## Finding the biaxial strain in the (0001) plane at which NbS2 (CdI2 type) reaches a target Fermi velocity

Using FLEUR MaX-R8.1 with LDA, we search for the biaxial strain in the (0001) plane that gives NbS2 (CdI2 type) a Fermi velocity of 4.893 ×10⁵ m/s, accepting any result within 0.040 ×10⁵ m/s of this value. The structures used here were not relaxed in the present calculations but had previously been relaxed with PBE+D3(BJ). The setup permits computations at 0, +1, +2 and +3 %, and no further settings are included in the series.

We begin at +1 %, where the calculation yields 4.600 ×10⁵ m/s. The result lies below the target. One run alone does not reveal the direction in which to move, so we try +2 % next and obtain 4.355 ×10⁵ m/s. Fitting a straight line to the last two results suggests a setting of about -0.2 %. The run at 0 %, which is closest to this estimate, gives 4.912 ×10⁵ m/s. The target of 4.893 ×10⁵ m/s is thus met within the tolerance, which concludes the search.